**Progress report: biaxial strain in the (001) plane and the minimum direct gap of WO3 (ReO3 type)**

The aim of this search is the biaxial strain in the (001) plane that brings the minimum direct gap of WO3 (ReO3 type) to 1.81 eV within 0.02 eV. All runs use G0W0@PBEsol in VASP. The starting point was a set of structures relaxed earlier with PBEsol. My runs are restricted to 0, +1, +2 and +3 %.

My first calculation was at 0 %. The result is 2.19 eV. Since the first value, taken at one end of the available settings, was too high, the remaining candidates all lie on a single side. Next comes +1 %, and it gives 2.10 eV. I kept going in the same direction, to +3 %, since the last step was not large enough. This gave 1.80 eV. That is close enough to the target of 1.81 eV, and the search ends here.